### Looking through crystals that contain tungsten for the right formation energy

We had 10 crystals that contain tungsten and wanted one with a formation energy of -2.902 eV/atom, give or take 0.100 eV/atom. Each candidate took its own PBE calculation in SIESTA, one after the other. For every candidate the mean atomic mass was on hand from the start, listed in the table below.

```
candidate         structure  mean atomic mass (u)
LiWO3      cubic perovskite                  47.8
Hf3Fe8W                P3m1                  97.2
WMoN2                  Imm2                  77.0
IrRu2WO8               P2/m                  58.8
TiW                  P2_1/m                 115.9
Zr3WO8                   P1                  48.8
NbW3             Cu3Au type                 161.1
W2MoSe9                Cmmm                  97.9
AgWO3      cubic perovskite                  67.9
Ti3WO8                 Cmmm                  38.0
```

The choice was guided by earlier results for crystals that contain tungsten, where those with a higher mean atomic mass mostly also had a higher formation energy. The first candidate was Hf3Fe8W, and its formation energy came out as -0.202 eV/atom. Since the result was above the target, we moved to a lower mean atomic mass and took LiWO3 (47.8 u), which gave -2.077 eV/atom. With the result above the target, we chose Ti3WO8, which had a lower mean atomic mass at 38.0 u, and got -2.868 eV/atom. That result met the target, and we were done after three runs.